**Pressure required for a target Fermi velocity in Ru (hcp)**

A target Fermi velocity of 7.22 ×10⁵ m/s, with a tolerance of 0.02 ×10⁵ m/s, is set for Ru (hcp). The required pressure is located by calculations with r2SCAN in the unnamed plane-wave code. Calculations can be carried out at 0, 4, 8, 12 and 16 GPa and at no other settings.

A value of 7.17 ×10⁵ m/s results from the initial run at 0 GPa. 8 GPa was chosen next and gave 7.39 ×10⁵ m/s. It was selected because the first run, made at an extreme setting, gave a value that was too low, which leaves only the settings on one side. The target is enclosed by the runs at 0 GPa and 8 GPa, so 4 GPa is calculated next and gives 7.28 ×10⁵ m/s. Between the adjacent settings 0 GPa and 4 GPa the result passes 7.22 ×10⁵ m/s, but neither run is within the tolerance. The search therefore ends with no setting found. 7.17 ×10⁵ m/s, for 0 GPa, is the closest value, and a straight line between the two results reaches 7.22 ×10⁵ m/s at about 1.8 GPa.